The volume per atom of GaAlAs2 (P-4m2) as a function of the biaxial strain in the (110) plane

A search was made for the biaxial strain in the (110) plane at which the volume per atom of GaAlAs2 (P-4m2) equals 23.5 Å³ to within 0.1 Å³, using SevenNet-0+D3(BJ) as implemented in SevenNet. Calculations are available only at -3, -1.5, 0, +1.5 and +3 %, so the search is confined to these settings.

The first calculation, at 0 %, gives 22.8 Å³.

It is known that stretching a crystal usually gives it more volume. As the result so far was too low, the search continued with +3 %, yielding 23.4 Å³. This lies within the tolerance, and the search ended there.